The aim is to find the pressure at which ZrW2Mo (P2/m) attains a density of 13.9 g/cm³ (tolerance 0.1 g/cm³). Calculations with PBE in VASP are used to answer this. The runs were restricted to 0, 5, 10 and 20 GPa, and no other settings can be evaluated.

The first run, at 20 GPa, gives 14.5 g/cm³. At this stage the result is too high. It is known that pressure raises the density. The search therefore moves to 5 GPa, where the value is 13.7 g/cm³. A linear estimate from the last two results places the target near 8.8 GPa. At 10 GPa, the closest setting available, the value is 14.0 g/cm³. This lies within the tolerance, and the search ends here.